Problem: find the pressure for which the calculated lattice parameter a of WS3 (P6/mmm) lies within 0.0100 Å of 8.8908 Å. Method: PET-OMAD-S, in UPET. Only the following settings are available for runs: 0, 2, 4 and 6 GPa.

We begin at 4 GPa and obtain 8.8177 Å. At this stage the value is too low. Physics helps with the next step: pressure usually shortens the lattice parameters. We therefore choose 2 GPa, which gives 8.8926 Å. The value falls within the tolerance, so no further runs are needed. In all, the search took two runs.